We want to find the pressure at which ZrCo2Si2 (I4/mmm) has a mean nearest-neighbour distance of 2.300 Å, within 0.003 Å. To find it, we use calculations with PET-OMAD-S, carried out in UPET 0.3.1. Calculations are available only at the following settings: 0, 5, 10, 15 and 20 GPa.

The search begins at 0 GPa, where the result is 2.349 Å. The value so far is too high. Since pressure usually brings the atoms closer together, the next setting should lie on the side this indicates, so we try 5 GPa. It gives 2.331 Å. From a straight line through the two most recent results, the target lies at about 13.6 GPa. So the next run is at 15 GPa, the nearest available setting. It gives 2.299 Å. This lies close enough to the target, and we stop here.